Among 8 crystals of space group P-4m2, the one with an elastic constant C11 of 369 GPa, within 6 GPa, is sought. The elastic constant C11 is calculated with MACE-MPA-0+D3(BJ) in MACE for one candidate at a time. The following table lists the formation energy of every candidate, as known from earlier calculations.

```
candidate	formation energy (eV/atom)
In2SbP	-0.0751
GaIn3As2P2	-0.2112
AlTlSb2	0.0618
YGaN2	-0.9183
YInN2	-0.7540
Hf4Ti2SiGeO16	-3.2644
YAlN2	-1.3227
LiInSe2	-0.8835
```

In earlier results for crystals of space group P-4m2, the elastic constant C11 is mostly lower when the formation energy is higher. The selection of candidates is based on this.

1. For GaIn3As2P2, the first candidate, the calculated elastic constant C11 is 106 GPa.
2. The last result falls short of the target. A candidate with a lower formation energy is therefore calculated: YAlN2 (-1.3227 eV/atom), which yields 236 GPa.
3. A lower formation energy is sought in the next candidate because the last result lies below the target. This leads to Hf4Ti2SiGeO16, with -3.2644 eV/atom, which gives 369 GPa.

This crystal is therefore accepted as the one looked for, and the search is concluded.